### Biaxial strain in the (0001) plane and the band gap of Bi3SbTe6 (R3m)

We search for the biaxial strain in the (0001) plane that brings the band gap of Bi3SbTe6 (R3m) to 0.669 eV within 0.006 eV, using HSE03 in VASP. The structures are relaxed with r2SCAN+D3(BJ) first and then used as they are. The available runs cover -1.5, -1, -0.5 and 0 % and no settings in between.

The search begins at 0 %, which gives 0.554 eV. Because the first run sits at an end of the range and falls short, the search continues on the one remaining side. Setting -1 % follows and yields 0.631 eV. The linear estimate from the last two runs puts the target near -1.49 %. We run the closest setting, -1.5 %, and get 0.668 eV. The result lies within the tolerance, which ends the search after three runs.